My aim is a crystal among 11 crystals that contain selenium with a longitudinal speed of sound of 3.971 km/s, give or take 0.100 km/s. I run PET-MAD-S 1.6 calculations in UPET 0.3.1 for one candidate after another. For every candidate I already have the mean atomic mass, given in this table.

```
candidate              mean atomic mass (u)
Ge2Pb2TeSe3 (Cm)                      115.5
TiSeO4 (Cmmm)                          31.8
Ga2TeSeS (Cc)                          75.6
AlCd2AgSe4 (I-42m)                     84.4
NaSc2AgTe3Se (P4/mmm)                  85.3
Zn6Be4Te6Se3S (Pm)                     73.1
Mg2Ge2SeC2S (Fmm2)                     41.1
Sc8TeSe7 (C2/m)                        65.0
MgZn2CdSe2S2 (P-42m)                   61.2
Mg5Hg3SeS7 (P3m1)                      64.2
Zn3CdHgSe5 (Imm2)                      90.4
```

Earlier results for crystals that contain selenium indicate that the longitudinal speed of sound tends to be lower when the mean atomic mass is higher, so I chose candidates with this in mind. Starting with Ga2TeSeS, I get 3.527 km/s for the longitudinal speed of sound. The value is too low. So the next pick is Sc8TeSe7, whose mean atomic mass is lower, at 65.0 u. It gives 5.396 km/s. From a linear estimate over the last two runs, the mean atomic mass should be about 73.1 u. The closest remaining candidate is Zn6Be4Te6Se3S at 73.1 u, which gives 4.209 km/s. None of my three runs produced the crystal I was after. The results and the search rule place its mean atomic mass between 73.1 u and 75.6 u, and no untried candidate on my list has a value there. The closest was Zn6Be4Te6Se3S, with 4.209 km/s.